At which share of Hf replaced by Al does the shear modulus of HfB2 (P6/mmm) reach 154.2 GPa, within 7.0 GPa? This section answers the question with PBEsol calculations in VASP 6.6.1. The runs can only be made at the following settings: 0, 25, 50 and 75 %.

As a starting point, we take 25 %. The result is 213.0 GPa.
The result lies too high. One point alone does not show the trend, so we add a run at 75 %, which yields 121.2 GPa.
Following a straight line through the last two points, the target should lie near 57 %. So the next run is at 50 %, the closest setting, and gives 149.6 GPa.
This is within the tolerance, so the search ends after three runs.